At what biaxial strain in the (0001) plane does the strain normal to the plane of Al3P2N (P3m1) reach 1.6 %, within 0.2 %? This is determined by calculations with LDA in GPAW. Only the settings -3, -1.5, +1.5 and +3 % are available for runs.

At +1.5 %, the first calculation yields -0.8 %.

It is known that a crystal that is stretched in a plane usually gets thinner across it. With the current value too low, this points to -3 % as the next setting, which gives 1.6 %.

This result, 1.6 % at -3 %, meets the target of 1.6 %. The search ends after two runs.